### Search over pressure for the band gap of HfSn3O8 (I-42m)

Target: a band gap of 2.560 eV for HfSn3O8 (I-42m), within 0.020 eV. Setting varied: pressure. Method: r2SCAN+rVV10 in VASP. The crystal structures were relaxed with r2SCAN before these calculations. The data set covers 0, 2.5, 5, 7.5 and 10 GPa and no other settings.

The search begins at 0 GPa, with a result of 2.468 eV. The first run used a setting at one end of the range. Its result was too low. Only settings on one side are left. The next run uses 5 GPa and gives 2.629 eV. The last two runs give a linear estimate of about 2.9 GPa. The next run is at 2.5 GPa, the nearest available setting. It gives 2.550 eV. This is close enough to 2.560 eV. The search is complete.